### Biaxial strain in the (001) plane as a means to set the in-plane stress of Ta2SbAsO8 (P1)

This section finds the biaxial strain in the (001) plane at which Ta2SbAsO8 (P1) has an in-plane stress of −1.1 GPa, within 0.2 GPa. The runs use PET-OMat-S in UPET. The available runs are limited to -1.5, -0.75, +0.75 and +1.5 %.

The first run, at +0.75 %, gives 1.1 GPa. The result so far is too high. Since more stretching needs more tensile stress, the next setting is −0.75 %. It gives −1.2 GPa.

This is within the tolerance. The search ends here. Between the runs, an interpolation gives −0.685 % as the setting for exactly −1.1 GPa.